At which biaxial strain in the (100) plane does the volume per atom of NbPd3 (I4/mmm) reach 15.936 Å³, within 0.030 Å³? Calculations with PBE in CP2K answer this. For this question the available settings are -2.4, -1.2, 0, +1.2 and +2.4 %, and the answer must be drawn from among them.

The search starts at 0 %, where the calculation gives 15.666 Å³. It helps here to recall that stretching a crystal usually gives it more volume. The value obtained so far is too low, so the next run uses +2.4 %, on the side this indicates, and yields 15.946 Å³. This lies within the tolerance of the target, so the search ends after two runs.